Our question: at what biaxial strain in the (110) plane does the in-plane stress of Ta3Ga2 (P4/mbm) reach 5.85 GPa, within 0.70 GPa? We answer it with PET-OMat-S calculations in UPET. Our choice is limited to -2, -1, +1 and +2 %. Any other setting is outside what we can compute.

First try: +1 %. This gives 3.17 GPa. Physics tells us that more stretching needs more tensile stress. The value is too low, so we step to +2 %. The result is 5.85 GPa. That meets the tolerance. No further runs are needed.